Selection by formation energy within a set of crystals that contain gallium

The question is which of 12 crystals that contain gallium has a formation energy of −0.258 eV/atom, within 0.050 eV/atom. The formation energy is calculated one candidate at a time with PBE in VASP.

The following table gives the mean atomic mass of all candidates. These values were available before the search.

| candidate | structure | mean atomic mass (u) |
|---|---|---|
| GaIn5As4P2 | Pm | 83.8 |
| La2MnGa3 | P6_3/mmc | 90.3 |
| LaYGa2O6 | R32 | 46.3 |
| AlGa2AsP2 | Imm2 | 50.5 |
| Y3Al4Ga4Fe3 | Immm | 58.6 |
| GaIn4Sb5 | R3m | 113.8 |
| Er4Ga6FeNi6 | Im-3m | 88.0 |
| AlGa4In3P8 | Pm | 56.1 |
| Ga2Cd3GeO8 | Cm | 48.4 |
| Al5GaAs6 | Pmm2 | 54.5 |
| Al2Ga3Sb3P2 | R3m | 69.0 |
| AlGa2Sb2N | I-4m2 | 70.7 |

Among crystals that contain gallium, a higher mean atomic mass mostly goes with a higher formation energy. The search uses this rule to choose the next candidate.

The first candidate is AlGa4In3P8. Its formation energy comes out as −0.357 eV/atom. The result falls short of the target. So we choose Y3Al4Ga4Fe3, whose mean atomic mass is higher at 58.6 u. Its result is −0.454 eV/atom. The result for Y3Al4Ga4Fe3 moved away from the target, against the rule of thumb. So mean atomic mass is not all that counts. As the last result was too low, the search moved to a higher mean atomic mass and took Al2Ga3Sb3P2 (69.0 u), giving −0.257 eV/atom. The search stops at Al2Ga3Sb3P2. Its value of −0.257 eV/atom lies close enough to −0.258 eV/atom.